Finding the biaxial strain in the (001) plane at which GaInTe2 (I222) has the desired density

At what biaxial strain in the (001) plane does the density of GaInTe2 (I222) reach 5.79 g/cm³, within 0.01 g/cm³? This is determined by calculations with MACE-MPA-0 in MACE. Calculations are possible at -0.8, 0, +0.8 and +1.6 % and at no other settings.

A first run is made at 0 %. It gives 5.83 g/cm³. The value obtained is too high. Physically, stretching a crystal usually lowers its density. The search accordingly proceeds to +1.6 %, with a result of 5.75 g/cm³. From a straight line through the last two points, about +0.80 % is expected to meet the target. The nearest setting is +0.8 %, and it gives 5.79 g/cm³. The target is reached at +0.8 %, where the value is 5.79 g/cm³.